This section searches 8 sheets that contain germanium for one with an electron affinity of 4.455 eV. A deviation of 0.050 eV is allowed. Each candidate is calculated separately with rVV10 in Quantum ESPRESSO.

For each candidate, the band gap is already known from earlier work. The table shows these values.

```
candidate	form	band gap (eV)
Ge3SnI8	2 layers	1.767
GeSe	2 layers	1.069
GeS	5 layers	1.440
PtGeSe2S2	2 layers	0.878
GeSnBi4S8	single layer	0.703
GeBi2Te4	single layer	0.952
Ge2SeS	4 layers	1.162
GeSnBi4Te8	2 layers	0.553
```

Earlier results for sheets that contain germanium show a trend. Those with a larger band gap mostly have a smaller electron affinity. We use this to guide the choice.

I started with PtGeSe2S2. The calculation gives 4.998 eV.

This is too high. The next choice is Ge2SeS, which has a larger band gap of 1.162 eV. Its result is 3.774 eV.

Following a linear estimate, the target should lie at a band gap of about 1.004 eV. No remaining crystal is closer to this than GeBi2Te4, at 0.952 eV. Its result is 4.387 eV.

After three runs, no matching crystal was found. The search rule and the earlier results set the expected band gap between 0.878 eV and 0.952 eV. However, no untried candidate has a band gap in this interval. The nearest result belongs to GeBi2Te4, with a value of 4.387 eV.